### Screening crystals that contain cobalt for a target formation energy

We look for a crystal among 10 crystals that contain cobalt whose formation energy is -0.3943 eV/atom, to within 0.0300 eV/atom. Each candidate is calculated in turn with PBEsol, using VASP.

The mean atomic mass of each candidate is already known and is listed in the following table.

| candidate | mean atomic mass (u) |
|---|---|
| Co2Cu2N (P4/mmm) | 51.8 |
| Al2CoCu (P2/m) | 44.1 |
| CoIrRuW (Pmmm) | 134.0 |
| FeCoO2 (P2/m) | 36.7 |
| CoNi2PtMo4 (P4/mmm) | 94.4 |
| CoCuO2 (R-3m) | 38.6 |
| Co3NiSi8 (Pmmm) | 38.3 |
| Fe2CoNi5 (P4/mmm) | 58.0 |
| Mn4Co3Pd (P4/mmm) | 62.9 |
| V2Co3Si4 (P-3m1) | 43.4 |

Earlier results for crystals that contain cobalt show that those with a higher mean atomic mass mostly have a higher formation energy. This guides the choice of the next candidate.

The search begins with Co2Cu2N. Its calculated formation energy is 0.3271 eV/atom. To bring the value down, we go to a lower mean atomic mass. The candidate FeCoO2, at 36.7 u, gives -0.8512 eV/atom. A straight line through the last two results places the target at a mean atomic mass of about 42.6 u. The closest remaining candidate is V2Co3Si4 (43.4 u), which gives -0.3904 eV/atom. This is the crystal that was looked for, so the search ends here.